Search over pressure for a target change in volume per atom of LiScAg2Cl6 (Fm-3m)

For LiScAg2Cl6 (Fm-3m), the pressure is varied until the change in volume per atom is within 0.700 % of -5.851 %. All runs use PBE in ABINIT. Runs exist for 1.5, 3, 4.5 and 6 GPa only. Other settings are not covered.

Starting value: -7.856 % at 3 GPa. The value is below the target, and the direction of change is not yet known. A second run at 6 GPa gives -13.536 %. From the last two points, a straight line predicts the target at about 1.9 GPa. Running at 1.5 GPa, the nearest available value, gives -4.296 %. The target -5.851 % is bracketed but not met. The results for 1.5 GPa and 3 GPa, two neighbouring settings, both miss the tolerance. 1.5 GPa is the closer of the two, with -4.296 %. A linear fit through both results meets -5.851 % at about 2.2 GPa.